**Biaxial strain in its plane and the mean nearest-neighbour distance of PtS2 (single layer)**

The biaxial strain in its plane is sought at which the mean nearest-neighbour distance of PtS2 (single layer) comes to 2.406 Å, within 0.002 Å. The mean nearest-neighbour distance is calculated with r2SCAN in VASP. Given: calculations can be carried out at 0, +1, +2 and +4 % and at no intermediate or further setting.

First run, at 0 %: 2.389 Å.
The value is too low. Given that stretching a crystal usually moves its atoms apart, the appropriate next setting is +1 %. The run with +1 % gives 2.397 Å.
By a straight line through the last two points, the target lies at about +2.1 %. Next run at +2 %, the nearest possible setting, gives 2.405 Å.
This is close enough to the target, and the search ends here after three runs.